Question: which of the 8 films that contain carbon has an ionisation energy of 5.57 eV, within 0.10 eV? I calculate the ionisation energy with PBEsol in VASP, one candidate at a time. From earlier calculations I already have the mean nearest-neighbour distance of each candidate:

| candidate | crystal structure | film | mean nearest-neighbour distance (Å) |
|---|---|---|---|
| BaMgC2O6(11-20) | R-3m | 7.5 Å | 1.50 |
| HfC(110) | zinc blende | 14.1 Å | 2.13 |
| WSiC2(11-20) | P6_3mc | 6.2 Å | 1.89 |
| Na2PdC2(11-20) | P-3m1 | 6.7 Å | 1.90 |
| Rb4PdPtC4(010) | C2/m | 5.3 Å | 2.06 |
| CdSiCS(11-20) | P3m1 | 8.3 Å | 2.03 |
| CO2(0001) | P3_221 | 7.7 Å | 1.33 |
| CaMgC2N4(010) | C2/m | 8.6 Å | 1.49 |

Among films that contain carbon, a larger mean nearest-neighbour distance has mostly gone with a lower ionisation energy in earlier results, so I let the mean nearest-neighbour distance guide my choice.

I start with Na2PdC2(11-20): 3.97 eV.

The result is too low. Next is BaMgC2O6(11-20), with a mean nearest-neighbour distance of 1.50 Å, which is smaller. It gives 6.51 eV.

Above target, so I go to WSiC2(11-20), with a larger mean nearest-neighbour distance of 1.89 Å, and get 4.97 eV.

Stopping the search. The rule I followed, together with the results so far, points to a mean nearest-neighbour distance between 1.50 Å and 1.89 Å for the crystal I am after. I have no untried candidate in that window. Of everything I computed, WSiC2(11-20) came closest, at 4.97 eV.